The density of states near the Fermi level of AlCo (CsCl type) depends on the thickness of a film with (110) faces. The aim is a value of 0.542 states/eV per atom, within 0.020 states/eV per atom. The runs use PBE in GPAW 26.7.0. Calculations are available only at 6, 8.1, 10.1 and 12.1 Å.

The first run is at 8.1 Å. It gives 0.744 states/eV per atom. The value so far is above the target. The direction of change is not yet known. A second run at 10.1 Å gives 0.626 states/eV per atom.

The change was in the right direction but too small. So the search moves on to 12.1 Å. The value there is 0.537 states/eV per atom. The target of 0.542 states/eV per atom is reached within the tolerance. The search ends after three runs.

The following table repeats the runs from the text. Their order matches the order in which they were made.

| thickness (Å) | DOS within 0.2 eV of the Fermi level (states/eV per atom) |
|---|---|
| 8.1 | 0.744 |
| 10.1 | 0.626 |
| 12.1 | 0.537 |